## Band gap among crystals of space group Pnma

Here the candidates are 11 crystals of space group Pnma, and the target is a band gap of 4.29 eV within 0.20 eV. We compute it with PBE+D3(BJ) in CP2K for one crystal at a time. The structures used here were not relaxed with the same method: they had been relaxed with PBEsol beforehand. For each candidate we already have the mean atomic mass, which is shown here.

| candidate | mean atomic mass (u) |
|---|---|
| Ag2HIO | 71.9 |
| CsTeCN | 71.6 |
| CsCSN | 47.7 |
| Na2HIO | 38.0 |
| MgSiO3 | 20.1 |
| Li2HIO | 31.6 |
| Cu2HIO | 54.2 |
| CuSbS2 | 62.4 |
| CsCNO | 43.7 |
| CsSeCN | 59.5 |
| CuAsS | 56.8 |

In earlier work on crystals of space group Pnma, crystals with a higher mean atomic mass mostly had a smaller band gap. We rely on this trend, within crystals of space group Pnma, to pick the next candidate.

The first calculation, for MgSiO3, gives 5.68 eV. That is too high, so the next candidate has a higher mean atomic mass: Li2HIO, with 31.6 u. It gives 4.46 eV. This is the crystal that meets the target of 4.29 eV, so the search is complete.